Using Quantum ESPRESSO 7.5 with PBEsol, we search for the biaxial strain in the (001) plane at which the density of BaSrTi2O6 (Cm) equals 5.579 g/cm³, allowing 0.010 g/cm³. Runs can be performed at -2, -1, 0, +1 and +2 %, but not at any intermediate setting.

The first calculation, at +2 %, yields 5.502 g/cm³. Given that stretching a crystal usually lowers its density, we step from a result that is too low to 0 %. There we find 5.633 g/cm³. Drawing a straight line through the latest two points puts the target near +0.8 %. At +1 %, the closest setting, the result is 5.576 g/cm³. That result meets the target of 5.579 g/cm³ within the tolerance, and we stop after three runs.